### Selecting among crystals that contain aluminium by band gap

Out of 10 crystals that contain aluminium, one with a band gap of 2.7 eV is wanted, within 0.2 eV. The band gap of each candidate is calculated separately, with WC in SIESTA. The following table gives the formation energy of the candidates, based on earlier calculations.

| candidate | formation energy (eV/atom) |
|---|---|
| AlGa3As3P (Cm) | −0.38 |
| LaAlO3 (R-3c) | −3.51 |
| Al5InAs5P (Cm) | −0.44 |
| LaYAl2O6 (R32) | −3.59 |
| Al3Ag (C2/m) | −0.03 |
| NaAlSi (P4/nmm) | −0.11 |
| Hf2AlC (R-3m) | −0.73 |
| ZnAl6SiN8 (Pm) | −1.51 |
| AlInSe3 (R-3) | −0.70 |
| Al3GaSe6 (R3) | −0.79 |

The selection is guided by a trend seen in earlier results for crystals that contain aluminium: a higher formation energy mostly comes with a smaller band gap. We start with LaYAl2O6, which gives 4.5 eV. Since the value is too high, the next choice is ZnAl6SiN8, with a higher formation energy of −1.51 eV/atom. The result is 2.8 eV. That value is close enough to 2.7 eV, so this crystal is the one sought, found after two runs.